Here we search for one setting. What biaxial strain in the (001) plane brings the mean nearest-neighbour distance of Au4SnPbP4 (Amm2) to 2.3946 Å? We accept any result within 0.0008 Å. The runs use the unnamed code with PBE. The available settings are -2.25, -1.5, -0.75 and 0 %. No values in between can be computed here.

Run one, at 0 %, gives 2.4109 Å. So far the value is too high. Since stretching a crystal usually moves its atoms apart, the search moves to −1.5 %. That run gives 2.3997 Å. A linear estimate gives about −2.18 %. We pick −2.25 %, the closest available setting. The run gives 2.3944 Å. That meets the tolerance. No further runs are needed.